At which pressure does the mean nearest-neighbour distance of GaCuO2 (P3m1) come to 1.907 Å, within 0.001 Å? This was determined from PBE+D3 calculations in VASP 6.6.1. It should be kept in mind that calculations are possible at 0, 2, 4 and 6 GPa and at no other settings.

The initial run was done at 0 GPa and yields 1.916 Å. The value so far is too high. Since pressure usually brings the atoms closer together, the next run uses 4 GPa, which gives 1.899 Å. A linear estimate from the last two runs puts the target at about 2.1 GPa. The closest setting available, 2 GPa, was used and gives 1.907 Å. The result is close enough to the target of 1.907 Å, and three runs were needed in total.